**Finding the share of Cd replaced by Zn that gives Cd5SeS4 (Imm2) a target lattice parameter c**

Here I determine, with PBE calculations in SIESTA, the share of Cd replaced by Zn at which Cd5SeS4 (Imm2) has a lattice parameter c of 5.92 Å within 0.02 Å. Only the settings 0, 20, 60, 80 and 100 % can be calculated here.

The first run, at 100 %, gives 5.53 Å. The first run uses the setting at one end of the range and gives a value that is too low. Only settings on one side remain, so 80 % comes next. It gives 5.64 Å. A linear estimate gives about 29 %. The nearest setting to that is 20 %, where the result is 5.91 Å. This is within the tolerance, so I stopped after three runs.